We want the biaxial strain in the (001) plane at which SiGeO4 (Cc) has an in-plane stress of -1.1 GPa, to within 0.1 GPa. To find it we run PBE in VASP at several settings. Only -1.6, -0.8, +0.8 and +1.6 % are available as settings for a run.

At +0.8 % the result is 0.5 GPa. The value so far is too high. Since more stretching needs more tensile stress, the next setting to try is -1.6 %, which gives -1.1 GPa. This is within the tolerance, and the search is complete after two runs.